# Search over the strain along the line at right angles to a shortest lattice vector under uniaxial stress for a target mean nearest-neighbour distance of W2SeS3 (single layer)

I wanted to know at which strain along the line at right angles to a shortest lattice vector under uniaxial stress the mean nearest-neighbour distance of W2SeS3 (single layer) would come to 2.4202 Å, within 0.0003 Å. This was worked out with PBEsol calculations in VASP 6.6.1. We were able to run the calculations at -1, -0.5, 0, +0.5 and +1 % and at no other settings.

The search began at 0 %, with a result of 2.4176 Å.
At this point the value was too low. From physics, stretching a crystal usually moves its atoms apart. Following this, +0.5 % was run next and gave 2.4194 Å.
The change went the right way but fell short of the target, so I went further, to +1 %. It gave 2.4202 Å.
The result was within the tolerance, and the search ended here after three runs.

The runs were recorded in the table below in the same order as they were made.

```
strain (%)  mean nearest-neighbour distance (Å)
0                                        2.4176
0.5                                      2.4194
1                                        2.4202
```